Using PBE in VASP, we look for the strain along [100] under uniaxial stress that brings the uniaxial stress of FeNiB2 (Amm2) to 4.134 GPa, within 0.500 GPa. You may choose only among -1.5, -0.75, +0.75 and +1.5 %, since no other settings can be run.

The first run, at -1.5 %, gives -4.596 GPa.

To correct a value that is too low, we use the fact that more stretching needs more tensile stress. This leads to -0.75 %, and the run gives -2.261 GPa.

From the last two runs, a linear estimate gives about +1.30 %. The run at +1.5 %, the nearest setting available, yields 4.406 GPa.

With 4.406 GPa at +1.5 %, the target is reached, and the search is complete.